Screening crystals of space group P-4m2 to match a target Young's modulus

Which of 11 crystals of space group P-4m2 had a Young's modulus of 68 GPa, within 3 GPa? To find out, we calculated the Young's modulus of one candidate at a time, using WC in SIESTA.

Before starting, we collected the mean nearest-neighbour distance of every candidate from earlier calculations, as shown in the following table.

| candidate | mean nearest-neighbour distance (Å) |
|---|---|
| In2BiAs | 2.75 |
| LiAgSnSb2 | 2.81 |
| Si3Sn | 2.45 |
| AlInSbP | 2.55 |
| GaInP2 | 2.43 |
| TlCuS2 | 2.37 |
| Ga3CuP2Se2 | 2.38 |
| GaInN2 | 2.03 |
| HgCdSe2 | 2.66 |
| SiSn3 | 2.69 |
| CuInS2 | 2.35 |

We used a trend seen in earlier results for crystals of space group P-4m2: those with a larger mean nearest-neighbour distance mostly had a lower Young's modulus. This guided which candidate we picked.

We started with Si3Sn. Its Young's modulus was 115 GPa.

We were above the target. Following the rule of thumb, we tried SiSn3, whose mean nearest-neighbour distance of 2.69 Å is larger. The result was 68 GPa.

The value lay within the tolerance, so this crystal was the one, and the search was complete after two runs.